# Finding the biaxial strain in the (001) plane that sets the mean nearest-neighbour distance of In2AsP (P-4m2)

Calculations with GFN1-xTB in tblite are used to locate the biaxial strain in the (001) plane at which the mean nearest-neighbour distance of In2AsP (P-4m2) equals 2.6036 Å to within 0.0007 Å. Runs are available only at 0, +0.75, +1.5 and +2.25 %.

The search starts at +0.75 %, where the value is 2.5991 Å.

The current value is too low, and stretching a crystal usually moves its atoms apart. This points to +1.5 % as the next setting. It gives 2.6038 Å. This is within the tolerance, and the search ends.